The target is a mean nearest-neighbour distance of 2.963 Å for CdAg2Sn (P3m1), to within 0.002 Å. The setting varied is biaxial strain in the (10-10) plane, and each run uses PBE in VASP 6.6.1. Of all possible settings, only -1.5, 0, +1.5 and +3 % are covered by calculations.

A first calculation at 0 % returns 2.952 Å. At this point the value is too low. From physics, stretching a crystal usually moves its atoms apart, so +1.5 % comes next, with a result of 2.956 Å. The last two runs, joined by a straight line, point to roughly +4.1 %. +3 % is the closest setting available and yields 2.962 Å. That result meets the target of 2.963 Å within the tolerance, so no further runs are needed.